Suppose we want the strain normal to the plane of Nb2W3 (Fmmm) to be 1.30 %, give or take 0.30 %. What biaxial strain in the (001) plane is needed? Calculations with PET-MAD-S 1.6, using UPET, will tell us. You cannot pick any setting you like, though. A run can be carried out at -3, -1.5, +1.5 and +3 % only.

At -3 %, the first run comes out at 2.49 %.

At the moment the value is too high. It helps to recall that a crystal that is stretched in a plane usually gets thinner across it. Following this, we choose +1.5 %, and the result is -1.31 %.

A straight line through the last two runs reaches the target at about -1.6 %. The nearest setting available is -1.5 %, which gives 1.27 %.

That is close enough to the target of 1.30 %, and we can stop.

For reference, here are all of the runs from this example, in the order we made them.

<table>
<tr><th>strain (%)</th><th>normal strain (%)</th></tr>
<tr><td>-3</td><td>2.49</td></tr>
<tr><td>1.5</td><td>-1.31</td></tr>
<tr><td>-1.5</td><td>1.27</td></tr>
</table>